# Search among crystals that contain yttrium for a target maximum zone-centre phonon frequency without LO shift

A maximum zone-centre phonon frequency without LO shift of 227.5 cm⁻¹, within 20.0 cm⁻¹, is looked for among 14 crystals that contain yttrium. Candidates are calculated singly with PET-MAD-S 1.6 in UPET. Values of volume per atom, known for each candidate from previous calculations, are summarised in the following table.

| candidate | volume per atom (Å³) |
|---|---|
| LaYPt4Si4 (P4mm) | 17.699 |
| Y2InAs3 (P-6m2) | 24.717 |
| YSc2In2N5 (R3m) | 12.438 |
| YRh2Si2 (I4/mmm) | 16.247 |
| YInMoSnS8 (I-4m2) | 25.307 |
| Y6ScAlN8 (P2/m) | 13.524 |
| YSc2Al2N5 (I4mm) | 11.223 |
| Y2AlInN4 (I-4m2) | 12.768 |
| YScGa2N4 (R-3m) | 11.104 |
| YGa2InN4 (R3m) | 11.428 |
| LiY6In (P-6m2) | 29.006 |
| YPd2Si2 (I4/mmm) | 16.923 |
| YHfRu2 (P4/mmm) | 18.330 |
| YAlO3 (R-3c) | 10.121 |

For crystals that contain yttrium, earlier results indicate that the maximum zone-centre phonon frequency without LO shift is mostly lower when the volume per atom is larger. This trend was applied when selecting candidates. For Y2AlInN4, the first candidate, a maximum zone-centre phonon frequency without LO shift of 608.1 cm⁻¹ is calculated. Too high a value is found, so the search moves to a larger volume per atom. For Y2InAs3, with 24.717 Å³, 214.5 cm⁻¹ is obtained. This crystal matches the target of 227.5 cm⁻¹ within the tolerance and is taken as the result of the search.